Screening sheets that contain selenium for a target energy above the bulk

Using PET-OMAD-S+D3(BJ) in UPET, we calculate the energy above the bulk of 9 sheets that contain selenium one by one until we find an energy above the bulk of 0.435 J/m² within 0.020 J/m².

The layer spacing of every candidate is already known from previous calculations. The values are collected here:

\begin{tabular}{lrr}
\hline
candidate & form & layer spacing (Å) \\
\hline
In8Se5S3 & 2 layers & 7.9899 \\
ZrTiSeS5 & 2 layers & 8.6687 \\
InSe & 3 layers & 8.1100 \\
In3Se2S & 2 layers & 8.0019 \\
MoSe2 & 2 layers & 6.2125 \\
Mg2Al2Se5 & 2 layers & 15.6503 \\
W2Mo2SeS7 & 2 layers & 5.9009 \\
Bi2TeSeS & 3 layers & 9.2953 \\
W2Se3S & 2 layers & 6.1760 \\
\hline
\end{tabular}

Previous results for sheets that contain selenium indicate that the energy above the bulk is mostly lower when the layer spacing is larger. That helps us choose among the candidates.

Starting with Bi2TeSeS, we find an energy above the bulk of 0.653 J/m². The value exceeds the target, so Mg2Al2Se5, with a larger layer spacing of 15.6503 Å, comes next and gives 0.430 J/m². The search ends here, since this is the crystal we wanted.